# Selecting from crystals of four elements by density

Which of 10 crystals of four elements reaches a density of 5.278 g/cm³, within 0.200 g/cm³? Each candidate is calculated in turn with PBE+D3(BJ) in VASP 6.6.1. The candidates and their known mean atomic mass are these:

```
candidate,structure,mean atomic mass (u)
Sr3Fe2Br2O5,I4/mmm,51
NbW2MoSe8,P3m1,99
Ta2Mo2Te3Se5,P3m1,111
LiBiH4O4,P2/m,28
GaInAsP,R3m,73
InGeSbSe4,R3m,89
LuTlPI,R3m,134
VInP2Cl2,Amm2,50
MgZn2Sn3O6,Pm,51
Ca3NbAsO7,I4mm,33
```

For crystals of four elements, earlier results show that a higher mean atomic mass mostly goes with a higher density, and this guides the choice. For LiBiH4O4, the first candidate, the density comes out as 4.801 g/cm³. Since the result is too low, Ca3NbAsO7 is taken next, with its higher mean atomic mass of 33 u. It gives 4.097 g/cm³. The rule of thumb fails for Ca3NbAsO7, whose result moved away from the target, so more than the mean atomic mass is at work. The search goes on. Since the result is too low, MgZn2Sn3O6 is taken next, with its higher mean atomic mass of 51 u. It gives 5.367 g/cm³. The result meets the target of 5.278 g/cm³ within the tolerance, so this is the crystal sought.